# Finding the biaxial strain in the (001) plane that gives BN (zinc blende) the wanted in-plane stress

We look for the biaxial strain in the (001) plane that gives BN (zinc blende) an in-plane stress of −8.984 GPa, within 2.000 GPa. Each run is a PBE calculation in CP2K 2026.2. Only the settings -2, -1, +1 and +2 % can be used for the runs.

We start at +1 %. The result is 8.433 GPa. The value so far is too high. Since more stretching needs more tensile stress, we move to −2 %. It gives −18.836 GPa.

From the last two runs, a straight line points to about −0.9 %. We use −1 %, the nearest available setting. The result is −9.075 GPa. We are close enough to −8.984 GPa now, so we stop. In total we made three runs.